This part of the data set asks at which biaxial strain in the (100) plane the mean nearest-neighbour distance of PdRuGe2 (Pmn2_1) reaches 2.506 Å, within 0.001 Å. The answer comes from calculations with PET-OMat-S in UPET 0.3.1. Calculations exist at -1.5, -0.75, 0, +0.75 and +1.5 %. Settings in between were not run.

The first setting tried is −0.75 %, and the result is 2.486 Å. Because stretching a crystal usually moves its atoms apart, a value that is too low tells us which side to search next. The next setting is 0 %, with a result of 2.492 Å. Following a straight line through the two most recent runs, the target would be met at roughly +1.75 %. At +1.5 %, the nearest setting, the result is 2.506 Å. This meets the target of 2.506 Å within the tolerance. The search took three runs in total.